Runs with GFN1-xTB in tblite are used to find the biaxial strain in the (0001) plane at which Al3In2As2P3 (R3m) has a mean nearest-neighbour distance of 2.422 Å, to within 0.001 Å. Calculations are available only at the following settings: 0, +0.8, +1.6 and +2.4 %.

The first run, at +0.8 %, gives 2.413 Å.

Because stretching a crystal usually moves its atoms apart, a value that is too low points the search towards +2.4 %, where the result is 2.423 Å.

As this falls within the tolerance, the search is complete.